Which of 10 crystals of four elements has a formation energy of -2.751 eV/atom, within 0.090 eV/atom? We calculate the formation energy with r2SCAN in GPAW 26.7.0, one candidate at a time.

We already have the mean atomic mass for all candidates. They are listed here.

| candidate | structure | mean atomic mass (u) |
|---|---|---|
| K2TiAg2Te4 | P4_2/mcm | 94.69 |
| Pb4Te2SeS | Pm | 149.38 |
| Al6SbAs3P2 | Cm | 47.53 |
| Ba2CoWO6 | Fm-3m | 61.34 |
| YSc2AlN4 | Cmme | 32.73 |
| CsWN2F | P4/mmm | 72.75 |
| TiTa2WSi4 | Pmm2 | 88.24 |
| Sr2TaRuO6 | P4/mmm | 55.33 |
| Ge2PbTe2Se | Cm | 114.44 |
| K3NaAg8S6 | Cm | 66.42 |

For crystals of four elements, a higher mean atomic mass mostly means a higher formation energy. We use this to choose the next candidate. We calculate Ba2CoWO6 first. It gives -2.564 eV/atom. Above the target. Next candidate: Sr2TaRuO6, with a lower mean atomic mass of 55.33 u. Result: -2.706 eV/atom. So Sr2TaRuO6 is the answer. Its value of -2.706 eV/atom meets the target of -2.751 eV/atom.